**A crystal among crystals of four elements with the target shear modulus**

The question was which of these 12 crystals of four elements reaches a shear modulus of 115.13 GPa, give or take 2.00 GPa. I worked through them one by one with PET-MAD-S 1.6 in UPET.

I already had the volume per atom of every candidate from previous calculations, listed below.

```
candidate,structure,volume per atom (Å³)
Zn2Cd2SeS3,P3m1,23.19
Sn8Pb2Te5Se5,Cm,30.84
Al3Ga4As4N3,R3m,17.36
NaHgAsS3,Cc,23.73
CsKPdF6,F-43m,18.10
AlGaInAs3,Cm,24.58
CsTlBrF,P4mm,36.18
Ti3VAl2N2,P3m1,12.72
Mg2Cd4Se3S3,P3m1,26.20
Al4InAs3P2,R3m,22.96
Cu2AgAsSe4,I-42m,22.81
LiCdPtSn,F-43m,17.29
```

The choice was guided by earlier results on crystals of four elements: those with a larger volume per atom mostly have a lower shear modulus.

The first crystal I calculated was Al3Ga4As4N3, which gave 46.31 GPa. That was too low. I tried Ti3VAl2N2 next, with a volume per atom of 12.72 Å³, which is smaller, and found 115.65 GPa. So this one fits, and I did not need to look further.